At which biaxial strain in the (001) plane does the mean nearest-neighbour distance of SiGe5N8 (Pm) come to 1.8214 Å, within 0.0008 Å? Calculations with PBE, run in GPAW, are used to answer this. Runs can be performed at the following settings only: -0.8, 0, +0.8 and +1.6 %.

A first run at +1.6 % gives 1.8378 Å. The value so far is too high. Since stretching a crystal usually moves its atoms apart, 0 % was run next. It gave 1.8271 Å.

A linear estimate from the last two runs puts the target near -0.85 %. The closest setting available is -0.8 %, which gives 1.8216 Å. This is within the tolerance of the target, and the search ends.

The runs are collected in the following table, in the order in which they were carried out.

| strain (%) | mean nearest-neighbour distance (Å) |
|---|---|
| 1.6 | 1.8378 |
| 0 | 1.8271 |
| -0.8 | 1.8216 |